The density of Ga4Se3S (P3m1) as a function of biaxial strain in the (0001) plane, with a search for a target value

For Ga4Se3S (P3m1), I want the biaxial strain in the (0001) plane that puts the density at 4.68 g/cm³, within 0.01 g/cm³. The runs use PBE+D3(BJ) in GPAW. Runs were possible only at -2, -1, 0, +1 and +2 %, so the answer is limited to these settings.

The run at 0 % comes first and gives 4.78 g/cm³. The last result was too high. Since stretching a crystal usually lowers its density, the target lies toward +2 %, and that run gave 4.66 g/cm³.

Since the target falls between the runs at 0 % and +2 %, I run next at +1 % in between and get 4.72 g/cm³. Between +1 % and +2 % there is no further setting to try, and the target of 4.68 g/cm³ lies between their results. Neither result is within the tolerance, so I report the closer one, +2 %, with 4.66 g/cm³. Linear interpolation suggests the target would be reached at about +1.7 %.

The table below lists all runs described above, in the order I made them.

| strain (%) | density (g/cm³) |
|---|---|
| 0 | 4.78 |
| 2 | 4.66 |
| 1 | 4.72 |